At what biaxial strain in the (0001) plane does the mean nearest-neighbour distance of ZnCdSe2 (P3m1) come to 2.495 Å, within 0.001 Å? Calculations with PET-OMat-S+D3(BJ) in UPET 0.3.1 answer this. The available settings are limited to -3.6, -2.4, -1.2 and 0 %.

We start at 0 % and get 2.505 Å. Our current value is too high, and stretching a crystal usually moves its atoms apart. The search therefore moves to -2.4 %, which gives 2.486 Å.

A straight line through the last two runs reaches the target at about -1.3 %. The nearest setting available is -1.2 %, which gives 2.495 Å. That is within the tolerance, so the search ends here.